**Finding a wanted longitudinal speed of sound among crystals of space group P31m that contain phosphorus**

The aim is to find which of 8 crystals of space group P31m that contain phosphorus has a longitudinal speed of sound of 4.97 km/s, within 0.09 km/s. The longitudinal speed of sound is calculated with r2SCAN in the unnamed plane-wave code, one candidate at a time. Values of the mean nearest-neighbour distance for the candidates are known from earlier calculations and are collected below.

<table>
<tr><th>candidate</th><th>mean nearest-neighbour distance (Å)</th></tr>
<tr><td>AlGa2In3P6</td><td>2.4143</td></tr>
<tr><td>GaIn5P6</td><td>2.4751</td></tr>
<tr><td>Al3In3SbAs3P2</td><td>2.4979</td></tr>
<tr><td>Al3Ga2InP6</td><td>2.3795</td></tr>
<tr><td>Ga6PN5</td><td>1.9839</td></tr>
<tr><td>AlGa2In3As3P3</td><td>2.4784</td></tr>
<tr><td>Al5InP6</td><td>2.3823</td></tr>
<tr><td>Ga6P5N</td><td>2.1892</td></tr>
</table>

Among crystals of space group P31m that contain phosphorus, a larger mean nearest-neighbour distance has mostly gone with a lower longitudinal speed of sound in earlier results, and the search makes use of this. The search begins with Al3Ga2InP6, and the calculation gives 6.66 km/s. This is too high, so the next candidate should have a larger mean nearest-neighbour distance: Al3In3SbAs3P2, with 2.4979 Å. It gives 5.01 km/s. This crystal meets the target of 4.97 km/s within the tolerance, and the search ends after two runs.